**Band gap across a set of crystals that contain selenium**

Using HSE06 in VASP 6.6.1, the band gap of 12 crystals that contain selenium is calculated one candidate at a time until one lies within 0.10 eV of 2.31 eV. The structures used here had been relaxed with PBE in a previous step.

The mean atomic mass of each candidate is already known and is listed below.

| candidate | structure | mean atomic mass (u) |
|---|---|---|
| MgPbSeS | R3m | 85.6 |
| KNbCu2Se4 | Ama2 | 71.9 |
| Cd5Te3Se2 | Cm | 110.3 |
| Mn2ZnCdSe4 | Pm | 75.4 |
| ZnCdSeS | I2_12_12_1 | 72.2 |
| GeBi2Te2Se2 | Pmm2 | 129.1 |
| Li2Al2TeSe3 | C2 | 54.0 |
| MgSe | wurtzite | 51.6 |
| Pb7Se5S2 | R-3m | 136.4 |
| GeSe2 | I-42d | 76.9 |
| LaAgSeO | P3m1 | 85.4 |
| Zn3CdSe2S2 | P3m1 | 66.3 |

For crystals that contain selenium, earlier results indicate that the band gap is mostly smaller where the mean atomic mass is higher. The choice of candidates follows this.

We start with MgSe, which gives 3.54 eV. This is too high, so a crystal with a higher mean atomic mass is next: LaAgSeO, with a mean atomic mass of 85.4 u. It gives 0.92 eV. Joining the last two results by a straight line gives about 67.5 u as the mean atomic mass for the target. Zn3CdSe2S2, with 66.3 u, is nearest among those left and gives 2.27 eV. This result lies within the tolerance, so this crystal is the one looked for.